Choosing among films that contain bromine by electron affinity

Using GPAW with PBE, we calculate the electron affinity of 10 films that contain bromine, one at a time, looking for a value of 3.2 eV within 0.1 eV.

Earlier calculations give the mean nearest-neighbour distance of each candidate, as listed in the table below.

```
candidate        crystal structure    film  mean nearest-neighbour distance (Å)
TiBrCl(100)                 P4/nmm   4.6 Å                                2.573
RbMnBr3(10-10)            P6_3/mmc   6.6 Å                                2.851
BaBrCl(100)                 P4/nmm   7.4 Å                                3.099
PbSbBrO2(100)                 I4mm   7.9 Å                                2.330
CsGeBr2Cl(010)                  Cm   8.0 Å                                2.701
GaCuAsBr(11-20)                R3m   6.1 Å                                2.402
CrCuAsBr(11-20)                R3m   5.6 Å                                2.350
CuAgBr2(11-20)                 R3m   4.2 Å                                2.451
Rb2SnBr6(111)                Fm-3m  19.1 Å                                2.902
K3BrCl2(11-20)               P-6m2   6.7 Å                                3.064
```

Previous work on films that contain bromine shows that a larger mean nearest-neighbour distance mostly comes with a smaller electron affinity, which gives us a sensible order in which to try the candidates. The first candidate is GaCuAsBr(11-20), whose electron affinity comes out at 4.3 eV. Since the value is too high, we try CsGeBr2Cl(010), whose mean nearest-neighbour distance is larger at 2.701 Å. The result is 3.0 eV. A linear estimate from the last two results suggests a mean nearest-neighbour distance of about 2.655 Å. Among those left, TiBrCl(100) is nearest, with 2.573 Å. Its result is 3.2 eV. That matches the target of 3.2 eV within the tolerance, and the search is complete after three runs.